To find the strain along [100] under uniaxial stress that brings the transverse strain of TiAg (P4/nmm) to 0.227 % (tolerance 0.040 %), we ran a series of PBEsol calculations in GPAW 26.7.0. Only the settings -1.5, -0.75, +0.75 and +1.5 % are accessible in the present set of runs.

We started at +1.5 %, which gives -0.433 %. At this stage the result was too low. It is known that a crystal that is stretched in one direction usually shrinks across it, so +0.75 % was chosen next, giving -0.215 %. The linear estimate from the last two runs is about -0.77 %. Choosing the nearest setting, -0.75 %, gives 0.217 %. This lies within the tolerance, and the search for 0.227 % ended after three runs.